Which of these 12 crystals of four elements has a Debye temperature of 378.3 K, give or take 10.0 K? One candidate at a time, PBE calculations in the unnamed code answer that.

Based on earlier calculations, the candidates have the following volume per atom:

| candidate | structure | volume per atom (Å³) |
|---|---|---|
| LiGe2BiO6 | P4/mmm | 10.9 |
| MgTiTlAg | F-43m | 19.7 |
| Hf2TiSnO8 | P2 | 13.7 |
| YSc4AlN6 | C2/m | 11.6 |
| BaSrGe2O6 | P4/mmm | 12.0 |
| HfSiN2O | P2_1 | 15.9 |
| Zn2SiSnO6 | Cm | 12.4 |
| MgZn3Cd2O6 | P31m | 13.7 |
| ScAl2In3N6 | P31m | 13.9 |
| NaSc2AgTe4 | P4/mmm | 26.9 |
| InBSbP | R3m | 22.3 |
| BaSnTeO2 | P4/mmm | 22.9 |

Earlier results for crystals of four elements show that those with a larger volume per atom mostly have a lower Debye temperature, which helps guide the choice. First up is BaSrGe2O6, which gives 590.2 K. With the last result too high, MgTiTlAg follows (volume per atom 19.7 Å³, which is larger), and it gives 241.5 K. The last two results, joined by a straight line, reach the target at a volume per atom of about 16.7 Å³. So next is HfSiN2O, with 15.9 Å³, giving 376.8 K. This crystal matches 378.3 K within tolerance, which ends the search.